At what pressure does BiSb3Te4Se2 (Imm2) have a lattice parameter b of 6.243 Å, within 0.003 Å? Calculations with PET-MAD-S 1.6 in UPET answer this. Of all possible settings, only 0, 0.5, 1 and 1.5 GPa are covered by calculations.

The first run, at 0 GPa, gives 6.289 Å. So far the result is too high, and pressure usually shortens the lattice parameters. The search therefore moves to 0.5 GPa, which gives 6.265 Å. Drawing a straight line through the two latest results puts the target near 0.96 GPa. At 1 GPa, the nearest setting, the result is 6.242 Å. Here the result is close enough to 6.243 Å to fall within the tolerance, which ends the search.